Finding a crystal with a wanted minimum optical phonon frequency among crystals that contain germanium

This search goes through 13 crystals that contain germanium looking for a minimum optical phonon frequency of 93.27 cm⁻¹ within 5.00 cm⁻¹. The minimum optical phonon frequency of each candidate comes from a separate PET-MAD-S 1.6+D3(BJ) calculation in UPET 0.3.1.

The table below lists the bulk modulus of each candidate, taken from earlier calculations.

```
candidate          bulk modulus (GPa)
Si4GePbN8 (F-43m)              251.70
Ru4SiGe3 (R3)                  158.99
Ru4Ge3Pb (R3)                  148.05
ZnGeBr6 (R3)                    18.93
Mg2SiGeN4 (Pc)                 168.53
ZnGeN2 (R-3m)                  225.50
Ru4Si3Ge (R3)                  166.31
GeSnBi4Se8 (Cm)                 34.48
Ru4Ge3Sn (R3)                  156.09
Si4GeSnN8 (Pm)                 185.55
BaScGeH (P-6m2)                 50.24
GeSnSe3S (P3m1)                 39.40
GeSnSe2S2 (C2/m)                38.37
```

Earlier results for crystals that contain germanium show that those with a higher bulk modulus mostly have a higher minimum optical phonon frequency. This guides which candidate to try next.

1. The first candidate is Mg2SiGeN4, and its minimum optical phonon frequency comes out at 189.03 cm⁻¹.
2. Too high, so we pick a candidate with a lower bulk modulus. ZnGeBr6 has 18.93 GPa and gives 63.48 cm⁻¹.
3. The last two results, joined by a straight line, point to a bulk modulus near 54.43 GPa. Running BaScGeH, whose bulk modulus of 50.24 GPa is the nearest among those left, gives 46.23 cm⁻¹.
4. The result for BaScGeH moved away from the target, against the rule of thumb, so bulk modulus is clearly not the only thing that matters. We need to go up, so we try Ru4Ge3Pb, whose bulk modulus of 148.05 GPa is higher. The calculation gives 91.56 cm⁻¹.

This crystal meets the target within the tolerance. The search took four runs in total.